For NaNbO3 (Pna2_1), the biaxial strain in the (001) plane giving a minimum direct gap of 5.281 eV within 0.020 eV is located with PBE0@PBE calculations in GPAW. The structures had been relaxed with LDA before these calculations. Computations were restricted to -1.5, 0, +1.5 and +3 %.

At 0 %, the first run yields 5.370 eV. This is too high, and one run does not show which way to go, so a second run is made at +3 %. It gives 5.178 eV.

A straight line through the last two runs reaches the target at about +1.4 %. The nearest available setting, +1.5 %, gives 5.273 eV. This lies within tolerance, so the search stops after three runs.